**Finding the biaxial strain in the (001) plane that gives Hf2SiSnO8 (I-4m2) a chosen band gap**

The aim is to find the biaxial strain in the (001) plane at which Hf2SiSnO8 (I-4m2) has a band gap of 3.456 eV, within 0.007 eV. The runs use LDA in Quantum ESPRESSO. The possible settings are 0, +1, +2 and +3 %. Values between them were not calculated.

The first run is made at 0 %. The result is 3.601 eV. A result that is too high at an extreme setting leaves settings on one side only. The search therefore continued with +1 %. This run gave 3.560 eV. The last two runs define a straight line. It meets the target at about +3.5 %. The next run is at +3 %, the nearest setting. The result is 3.453 eV. The value is within the tolerance of the target, so the search stopped.